### Locating a prescribed band gap within crystals that contain barium

Target: a band gap of 2.51 eV, within 0.10 eV. Candidates: 13 crystals that contain barium. Method: revPBE in GPAW, one candidate per run. The geometries had been relaxed with PBE before the present calculations. Known beforehand for all candidates is the mean atomic mass, given here:

| candidate | structure | mean atomic mass (u) |
|---|---|---|
| Ba2HfTiO6 | P4mm | 59.7 |
| BaZr2PbO6 | P4/mmm | 62.3 |
| BaMgC2O6 | R-3m | 28.2 |
| BaSrZr2O6 | Amm2 | 50.3 |
| Ba3HfTi2O9 | Cmmm | 55.3 |
| BaCaCd2O4 | P4/mmm | 58.3 |
| BaSrZr2O6 | P4/mmm | 50.3 |
| BaFe2AsP | I4mm | 71.0 |
| Ba2SrZr3O9 | Amm2 | 52.0 |
| BaZrAl4Au4 | P4mm | 112.4 |
| BaCaZr2O6 | Cmmm | 45.6 |
| Ba2TaBiO6 | C2/m | 76.1 |
| Ba2TiSnO6 | P4mm | 53.7 |

For crystals that contain barium, earlier results link a higher mean atomic mass to a smaller band gap in most cases. Candidates are chosen with this in mind.

1. The first candidate is BaSrZr2O6 (P4/mmm). Its band gap comes out as 3.25 eV.
2. Since the value is above the target, the search moves to a higher mean atomic mass. Ba2HfTiO6, at 59.7 u, yields 2.49 eV.

The search ends with this crystal.